Which of 13 crystals that contain copper reaches a product of resistivity and mean free path of 7.11 ×10⁻¹⁶ Ω m², within 0.20 ×10⁻¹⁶ Ω m²? We answer this with PBEsol in GPAW 26.7.0, calculating one candidate at a time.

From earlier calculations, the volume per atom of every candidate is known:

| candidate | structure | volume per atom (Å³) |
|---|---|---|
| ZrAlCuAg | P4mm | 16.16 |
| Cu3Pd | Cu3Au type | 12.30 |
| Al3Cu | Cmmm | 14.79 |
| Cu2RuMo | P4/mmm | 12.97 |
| TiCu | P4/nmm | 13.87 |
| Cu3Pt | Cu3Au type | 12.43 |
| CuPt3 | I4/mmm | 14.25 |
| Cu3Rh | Cmmm | 12.11 |
| InCuAuPd | P3m1 | 18.57 |
| SrCu2Ge2 | I4/mmm | 18.11 |
| TaAlCuAg | P4mm | 15.00 |
| CuW3 | Cu3Au type | 14.64 |
| TiCu | Pmma | 13.73 |

Earlier results for crystals that contain copper show that those with a larger volume per atom mostly have a larger product of resistivity and mean free path. This guides the choice among the candidates.

First, we calculate Cu3Pd and obtain 8.05 ×10⁻¹⁶ Ω m². Since the value is too high, we move to a smaller volume per atom and calculate Cu3Rh (12.11 Å³), which yields 7.22 ×10⁻¹⁶ Ω m². That matches the target of 7.11 ×10⁻¹⁶ Ω m² within the tolerance, and the search ends after two runs.